Screening point defects in crystals that contain aluminium for a chosen defect formation energy

This search covers 9 point defects in crystals that contain aluminium. The target is a defect formation energy of 5.429 eV, within 0.300 eV, and each candidate gets its own r2SCAN run in the unnamed plane-wave code.

Earlier calculations provide the following values of outward shift of the neighbours for the candidates.

\begin{tabular}{lrrr}
\hline
candidate & crystal structure & defect & mean outward shift of neighbours (Å) \\
\hline
TiAlNi2 & Heusler & Ti vacancy, cell of 31 atoms & 0.0 \\
Al3InN4 & P3m1 & N vacancy (site 3 of 4), cell of 31 atoms & 0.0 \\
Al2SbAs & R3m & As-on-Sb antisite, cell of 28 atoms & -0.1 \\
AlIn3P4 & P-43m & In-on-Al antisite, cell of 32 atoms & 0.1 \\
TiAl2Ag & P4/mmm & Ag vacancy, cell of 31 atoms & 0.0 \\
AlGaIn2N4 & P3m1 & Al-on-Ga antisite, cell of 32 atoms & 0.0 \\
AlGa2In3Te4S4 & Pm & Ga-on-S antisite (site 2 of 4), cell of 28 atoms & 0.0 \\
Zr2Al4C5 & R-3m & Al vacancy (site 1 of 2), cell of 43 atoms & 0.3 \\
LiAlNi4Se8 & F-43m & Se-on-Ni antisite, cell of 28 atoms & 0.2 \\
\hline
\end{tabular}

In point defects in crystals that contain aluminium, a higher defect formation energy mostly goes with a larger outward shift of the neighbours, according to earlier results. This guides the search.

We start with the Ag vacancy in TiAl2Ag, which gives 0.545 eV. This is too low, so we pick a crystal with a larger outward shift of the neighbours: the Se-on-Ni antisite in LiAlNi4Se8, at 0.2 Å. It gives 2.006 eV. The value is below the target. We move to a larger outward shift of the neighbours and try the Al vacancy in Zr2Al4C5 (0.3 Å), which gives 5.867 eV. No crystal was found. The wanted outward shift of the neighbours should fall between 0.2 Å and 0.3 Å, going by the results and the rule behind the search. None of the remaining candidates falls there. The Al vacancy in Zr2Al4C5 came closest, with 5.867 eV. The target was 5.429 eV.